The task: find, among 13 crystals of two elements, a crystal whose maximum zone-centre phonon frequency without LO shift equals 487.54 cm⁻¹ to within 10.00 cm⁻¹. LDA calculations in VASP handle one candidate at a time. For each candidate, the table gives the mean nearest-neighbour distance known from earlier calculations.

```
candidate,structure,mean nearest-neighbour distance (Å)
SnS2,Fd-3m,2.557
Cu2O,Pn-3m,1.811
MoS2,P6_3/mmc,2.383
ZnAg,P4/mmm,2.669
Li3Au,Fm-3m,2.642
CuRh,WC type,2.591
NbCu,CsCl type,2.662
ThSe,rock salt,2.926
SrTe,rock salt,3.270
SrO,rock salt,2.540
CoGe,P2_13,2.345
ZnTe,rock salt,2.806
MgTe,wurtzite,2.763
```

Among crystals of two elements, a larger mean nearest-neighbour distance mostly goes with a lower maximum zone-centre phonon frequency without LO shift, according to earlier results. This guides our choice of candidates.

The search begins with CuRh and obtains 272.61 cm⁻¹. That is too low, so we take a crystal with a smaller mean nearest-neighbour distance: CoGe, with 2.345 Å. It gives 304.17 cm⁻¹. Since the value is too low, we choose Cu2O, with a smaller mean nearest-neighbour distance of 1.811 Å, and obtain 689.44 cm⁻¹. The search uses three runs in total. Its results and its guiding rule narrow the mean nearest-neighbour distance down to the range between 1.811 Å and 2.345 Å. The list of untried candidates contains nothing in that range, so we end the search with CoGe as the closest case, at 304.17 cm⁻¹.